## Tuning the density of TaCr2WP4 (Amm2) through the pressure

We determine, through calculations with rSCAN in VASP, the pressure at which the density of TaCr2WP4 (Amm2) equals 9.266 g/cm³ within 0.020 g/cm³. Only the settings 0, 3, 6 and 9 GPa were available for the calculations, and any answer must be drawn from them.

Starting at 0 GPa, the calculation returns 9.017 g/cm³. The value so far was too low. Because pressure raises the density, the next run used 6 GPa, which gave 9.260 g/cm³. The value is therefore acceptable, and the search concludes after two runs in total.